The search covers 11 films with (100) faces that contain germanium. Its aim is a net spin moment per atom of 1.22 μB, within 0.04 μB. Each step is one calculation with r2SCAN in VASP. These calculations start from structures relaxed with PBEsol. The density of states near the Fermi level of every candidate is known from earlier calculations. It is listed below.

| candidate | crystal structure | film | DOS within 0.2 eV of the Fermi level (states/eV per atom) |
|---|---|---|---|
| CaMn2Ge2(100) | I4/mmm | 7.9 Å | 0.60 |
| MgMn2GaGe2(100) | – | 8 Å, Ga at the surface | 0.55 |
| MgMn2InGe2(100) | – | 8 Å, In at the surface | 0.50 |
| CoPdGe(100) | P4/nmm | 8.9 Å | 0.49 |
| MnAl2FeGe2(100) | – | 8 Å, Fe at the surface | 0.46 |
| HfMnAl2Ge2(100) | – | 8 Å, Hf at the surface | 0.34 |
| LaFeGe3(100) | I4mm | 8.6 Å | 0.42 |
| MnAlGe(100) | – | 8 Å, Mn at the surface | 0.37 |
| MgMn2ZnGe2(100) | – | 8 Å, Zn at the surface | 0.57 |
| MnCrAl2Ge2(100) | – | 8 Å, Cr at the surface | 0.51 |
| CoRuSiGe(100) | P2_1 | 9.2 Å | 0.48 |

The choice of candidate follows a rule for films with (100) faces that contain germanium. In earlier results, a higher density of states near the Fermi level mostly came with a larger net spin moment per atom.

For MgMn2GaGe2(100), the first candidate, the net spin moment per atom is 0.99 μB. The result falls short. Next comes CaMn2Ge2(100), with a higher density of states near the Fermi level of 0.60 states/eV per atom. The calculation gives 1.30 μB. If the last two results are joined by a straight line, the target corresponds to a density of states near the Fermi level of roughly 0.59 states/eV per atom. Among those not yet calculated, MgMn2ZnGe2(100) (0.57 states/eV per atom) is nearest, and the result is 1.06 μB. No match was found. For the wanted crystal, the density of states near the Fermi level should lie between 0.57 states/eV per atom and 0.60 states/eV per atom. This follows from the results so far and from the rule that guided the search. No candidate left untried falls between these values. The result nearest to this range was that of CaMn2Ge2(100), at 1.30 μB.